I wanted to find the strain along [001] under uniaxial stress at which the minimum direct gap of Na2Zn2SeC (P4mm) reaches 0.806 eV, within 0.006 eV, using vdW-DF-cx calculations in SIESTA. I took the structures from an earlier relaxation at the PBEsol level. The available settings are limited to -2.4, -1.2, 0, +1.2 and +2.4 %, and I have no runs at any other value.

I began with a run at −1.2 %, which gave 0.789 eV. The value is below the target. To find the direction, I tried −2.4 %, which gave 0.817 eV. This search stops without a setting that meets the tolerance. The target of 0.806 eV falls between the results of the adjacent settings −2.4 % and −1.2 %, and neither is close enough. The best available is −2.4 %, which gave 0.817 eV. A linear estimate between them places the target at about −1.9 %.